The question was at which share of Se replaced by S the density of BaSe2 (C2/c) would reach 3.918 g/cm³, within 0.060 g/cm³, and we answered it with WC calculations in SIESTA. Only the settings 0, 25, 62.5, 87.5 and 100 % are admissible for the calculations.

Our first try was at 0 %, which came out at 5.071 g/cm³. That first run, at the outermost setting, gave a value that was too high. Nothing lay past it, so we went the other way to 62.5 %, and the result was 4.369 g/cm³. We were moving the right way without getting there yet, so we pushed on to 87.5 % and got 4.063 g/cm³. A straight line through the last two runs reached the target at about 99 %. The nearest setting available was 100 %, and it gave 3.903 g/cm³. So we had hit the target within the tolerance and stopped.